## Screening crystals that contain potassium by minimum direct gap

To find which of 16 crystals that contain potassium reaches a minimum direct gap of 0.911 eV within 0.100 eV, calculations with HSE06 in VASP are made candidate by candidate. The structures used here had been relaxed beforehand with r2SCAN.

The following table gives the known mean atomic mass of each candidate.

| candidate | mean atomic mass (u) |
|---|---|
| KNbO3 (R3m) | 36 |
| K2NiCl4 (P4/mmm) | 40 |
| K3SbS4 (I-43m) | 46 |
| KBaHfNbO6 (F-43m) | 54 |
| K2HgSnTe2S2 (Fmm2) | 90 |
| KScHf2O6 (P4/mmm) | 54 |
| K3SbO4 (P-43n) | 38 |
| KNaNb2O6 (R3m) | 34 |
| K2AuSbCl6 (Fm-3m) | 61 |
| KAs4BrO6 (P6/mmm) | 43 |
| K5NaSe3 (P-62m) | 51 |
| K2BiSbO4 (C2) | 59 |
| KBaZrNbO6 (F-43m) | 46 |
| KScZr2O6 (Amm2) | 36 |
| K2IBr (P4/mmm) | 71 |
| K2NaRhF6 (Fm-3m) | 32 |

Earlier results for crystals that contain potassium show that those with a higher mean atomic mass mostly have a smaller minimum direct gap, which guides the choice among these candidates.

1. To begin with, KNbO3 is calculated and yields 4.642 eV.
2. Next, because the value is too high, comes K2HgSnTe2S2, whose mean atomic mass of 90 u is higher. Its result is 0.950 eV.

So K2HgSnTe2S2, with 0.950 eV, is the crystal sought, found after two runs.